Calculations with HSE06@PBE in GPAW, one candidate at a time, look for a minimum direct gap of 2.8 eV within 0.2 eV among 14 crystals that contain molybdenum. Crystal structures relaxed with r2SCAN before these calculations. Candidates and their known mean atomic mass:

| candidate | mean atomic mass (u) |
|---|---|
| Ta2MoO8 (Cmm2) | 53.26 |
| W3MoO12 (Cm) | 52.47 |
| W3MoO12 (P4/mmm) | 52.47 |
| WMoO6 (Pc) | 46.97 |
| CaMoO4 (I4_1/a) | 33.34 |
| WMoO6 (Imma) | 46.97 |
| CsInMo2O8 (P-3m1) | 47.30 |
| MgCdMo2O8 (P2) | 38.05 |
| W2MoO9 (Cmmm) | 50.64 |
| SrMoSe4 (I4_1/a) | 83.24 |
| Ba2CaMoO6 (Fm-3m) | 50.67 |
| Na4WMoO8 (F-43m) | 35.70 |
| BaMoS4 (I4_1/a) | 60.25 |
| AlAgMo2O8 (P2/c) | 37.90 |

In earlier results for crystals that contain molybdenum, mean atomic masses and minimum direct gaps mostly move in opposite directions: a higher mean atomic mass usually means a smaller minimum direct gap. This guides the choice.

Candidate 1 is MgCdMo2O8, with a minimum direct gap of 4.2 eV. The result is too high, which points to a higher mean atomic mass. The next candidate is therefore W2MoO9, with a mean atomic mass of 50.64 u, and it gives 2.6 eV. Close enough to 2.8 eV, so this is the crystal sought.